The aim is to find the strain along [0001] under uniaxial stress at which the mean nearest-neighbour distance of Ru3Mo (P3m1) reaches 2.6935 Å, to within 0.0010 Å. This is determined from calculations with PBE in VASP 6.6.1. The settings open to calculation are limited to 0, +1, +2 and +3 %.

The initial calculation, at 0 %, returns 2.6807 Å. At this stage the result is too low. It is known that stretching a crystal usually moves its atoms apart, so the search moved to +2 %, which gave 2.7007 Å. A linear estimate from the last two runs puts the target at roughly +1.3 %. The closest setting available is +1 %, and it gives 2.6928 Å. As this is within the tolerance around the target, the search ends.